The density of LiAg2H6 (P321) should come to 4.86 g/cm³, within 0.02 g/cm³. Runs with LDA in SIESTA search for the biaxial strain in the (10-10) plane that gives it. We can run at -3, -1.5, 0, +1.5 and +3 % only.

Starting at 0 % gives 4.94 g/cm³.

The value so far is too high. Since stretching a crystal usually lowers its density, the next run uses +1.5 %, which gives 4.85 g/cm³. That is close enough to the target of 4.86 g/cm³, and the search stops after two runs.